Calculations with PBEsol in Quantum ESPRESSO are used to identify the strain along [001] under uniaxial stress that brings the band gap of Ba2GeO4 (I4/mmm) to 2.501 eV, within 0.005 eV. For this purpose, computations are limited to the values -1, 0, +1 and +2 %.

A first calculation is carried out at 0 % and returns 2.468 eV. The value falls short of the target, but one run gives no indication of the direction to take. A second run at +2 % gives 2.404 eV. Drawing a straight line through the two most recent runs gives an estimate of about -1.0 %. Of the available settings, -1 % lies nearest, and the run there gives 2.502 eV. This agrees with the target within the tolerance, so no further calculation is required.